## Finding the biaxial strain in the (10-10) plane that gives Al10WMo (P312) a specified density

The task is to find the biaxial strain in the (10-10) plane at which the density of Al10WMo (P312) reaches 4.967 g/cm³, within 0.007 g/cm³. This is answered by calculations with SevenNet-l3i5 in SevenNet. Runs are possible at -2, -1, 0, +1 and +2 %, and at no intermediate or other setting.

The search begins at +2 %, where the result is 4.841 g/cm³. It is known that stretching a crystal usually lowers its density. As the value so far is too low, the next setting lies on the side this indicates, and the run at +1 % gives 4.879 g/cm³. A straight line through the last two runs reaches the target at about −1.3 %. The nearest available setting is −1 %, which gives 4.951 g/cm³. The last step went in the right direction but not far enough, so the next run is made further on, at −2 %. It gives 4.984 g/cm³. The target of 4.967 g/cm³ lies between the results for −2 % and −1 %, which are neighbouring settings, but neither result is within the tolerance. The closer of the two is −1 %, with 4.951 g/cm³. A straight line between the two results reaches the target at about −1.5 %.

A complete list of the runs, given in the order in which they were performed, is provided in the table below.

| strain (%) | density (g/cm³) |
|---|---|
| 2 | 4.841 |
| 1 | 4.879 |
| −1 | 4.951 |
| −2 | 4.984 |